For Si3As4 (P-43m), we search for the strain along [111] under uniaxial stress that gives a density of 4.28 g/cm³, with a tolerance of 0.01 g/cm³. The calculations use PET-MAD-S 1.6 in UPET 0.3.1. Calculations are limited to this set: -4.5, -3, -1.5 and 0 %.

Our starting point is 0 %, with a result of 4.16 g/cm³. It helps to remember that stretching a crystal usually lowers its density. Our value is too low, so -1.5 % is the next setting on the right side, and it gives 4.20 g/cm³. The linear estimate from the last two runs is about -4.5 %. At -4.5 %, the nearest available setting, we get 4.29 g/cm³. That falls within the tolerance, so the search is finished.